Using revPBE in ABINIT 10.8.3, we calculate the band gap of 11 crystals that contain silicon one after another until one reaches 6.1 eV within 0.2 eV. The calculations start from structures relaxed with PBEsol. We list the known mean atomic mass of all candidates below.

```
candidate,structure,mean atomic mass (u)
SiGeSn2O8,Pm,38.84
SiGe,I-4m2,50.36
Si5GeC6,P31m,23.76
SiGeO4,Cmmm,27.45
Al2SiO5,P-1,20.26
Ba2SiO4,Pnma,52.39
Si14GeSn,P-42m,36.53
Si2GeC,P-4m2,35.20
Al2SiO5,Cmcm,20.26
SiO2,P3_121,20.03
HfSiO4,Cmmm,45.10
```

Earlier results for crystals that contain silicon show that those with a higher mean atomic mass mostly have a smaller band gap, and this trend guides the choice among the candidates.

A first calculation for SiGe gives 0.0 eV. The value falls short of the target, and we choose Al2SiO5 (P-1), whose mean atomic mass is lower at 20.26 u. It gives 5.7 eV. Being below the target, this points to a crystal with a lower mean atomic mass, and SiO2, at 20.03 u, yields 6.0 eV. The result identifies this crystal as the one sought.